### Selecting one of the crystals that contain tungsten by its maximum zone-centre phonon frequency without LO shift

The question is which of 12 crystals that contain tungsten reaches a maximum zone-centre phonon frequency without LO shift of 596.47 cm⁻¹ to within 30.00 cm⁻¹. Candidates are calculated one after another with PET-MAD-S 1.6 in UPET 0.3.1. The table below lists the mean nearest-neighbour distance of each candidate, taken from earlier calculations.

| candidate | structure | mean nearest-neighbour distance (Å) |
|---|---|---|
| Ta2W3CN4 | I4/mmm | 2.15 |
| NbWO4 | I-4m2 | 1.99 |
| Ti5W3C4 | R3m | 2.10 |
| Ta2WMo2 | C2/m | 2.76 |
| Al4CuW | I4/mmm | 2.58 |
| WS3 | P4/nmm | 2.21 |
| WPbO5 | Pc | 1.89 |
| HfW2MoN4 | P-3m1 | 2.20 |
| NbW2Si5Ge | I4mm | 2.62 |
| ZrWGe4 | P2 | 2.66 |
| TaW3 | Cmmm | 2.74 |
| WAsO5 | Pnma | 1.73 |

Earlier work on crystals that contain tungsten shows that a larger mean nearest-neighbour distance is mostly found together with a lower maximum zone-centre phonon frequency without LO shift, and this is used to direct the search.

The search starts with NbW2Si5Ge, which gives 430.17 cm⁻¹. This is too low, so a crystal with a smaller mean nearest-neighbour distance is taken next: HfW2MoN4, with 2.20 Å. It gives 575.37 cm⁻¹. This crystal is therefore the one sought, and no further candidates are examined.